The minimum direct gap of MgAlGaSe4 (I-4) depends on the pressure. Runs with r2SCAN in the unnamed code are used to find where it comes to 2.98 eV, within 0.01 eV. Runs can only be done at 0, 1, 2 and 4 GPa. Nothing in between is available.

The first run, at 0 GPa, gives 2.93 eV. Run 1 was at an end of the available range. The value was too low. The search continues on the one remaining side. Setting 2 GPa gives 3.02 eV. The linear estimate from the last two runs puts the target near 1.1 GPa. We run at 1 GPa, the closest setting, and obtain 2.98 eV. This meets the tolerance, which ends the search after three runs.

The table lists all runs described above, in the order in which they were made.

\begin{tabular}{lr}
\hline
pressure (GPa) & minimum direct gap (eV) \\
\hline
0 & 2.93 \\
2 & 3.02 \\
1 & 2.98 \\
\hline
\end{tabular}